## Target lattice parameter c for CaCrO4 (I4_1/amd): search over pressure

The question for CaCrO4 (I4_1/amd) is which pressure gives a lattice parameter c of 6.0853 Å within 0.0100 Å. Runs with PET-OMAD-S in UPET settle it. Only the settings 0, 2.5, 5 and 10 GPa can be computed, and the search is restricted to them.

At 0 GPa, the first result is 6.2096 Å. The value so far is too high. Since pressure usually shortens the lattice parameters, the next run moves to 2.5 GPa. It gives 6.1666 Å. The straight line through the last two results meets the target at roughly 7.2 GPa. Running at the nearest setting, 5 GPa, gives 6.1262 Å. The value moved toward the target without reaching it. At 10 GPa, further on, the result is 6.0530 Å. The search ends without a match. Settings 5 GPa and 10 GPa are neighbours, and their results enclose 6.0853 Å, yet both fall outside the tolerance. Closest is 10 GPa at 6.0530 Å. Linear interpolation puts the target near 7.8 GPa.